### Tuning the volume per atom of K2CaC2O6 (R-3m) by biaxial strain in the (0001) plane

Question: at which biaxial strain in the (0001) plane does the volume per atom of K2CaC2O6 (R-3m) reach 13.46 Å³, within 0.01 Å³? Calculations with PET-OMAD-S in UPET 0.3.1 are used to answer it. Runs are available only at -1.5, -1, -0.5 and 0 %.

Run 1 was made at 0 % and gave 13.63 Å³. Current result: too high. It is known that stretching a crystal usually gives it more volume. That points to -0.5 %, which gives 13.57 Å³. Drawing a straight line through the last two results puts the target near -1.42 %. At -1.5 %, the nearest setting available, the result is 13.44 Å³. Since the results at -1.5 % and -0.5 % bracket the target, the next run is at -1 %, which lies between them. Result: 13.50 Å³. Result of the search: no setting found. The target, 13.46 Å³, falls between the values for the neighbouring settings -1.5 % and -1 %, and neither is close enough. -1.5 % is nearer, at 13.44 Å³. Interpolating linearly, the target would be reached at about -1.33 %.